**Finding the biaxial strain in the (100) plane that gives Si2N2O (Cmc2_1) the wanted density**

Using MACE with MACE-MPA-0, I searched for the biaxial strain in the (100) plane at which the density of Si2N2O (Cmc2_1) comes to 2.774 g/cm³, within 0.007 g/cm³. Calculations were possible at -1, 0, +1 and +2 %, and at no other settings.

At 0 % the result is 2.728 g/cm³. Stretching a crystal usually lowers its density. Given that the value is too low, -1 % is the sensible next setting, and it gives 2.774 g/cm³. This one is inside the tolerance, and the search ends with two runs.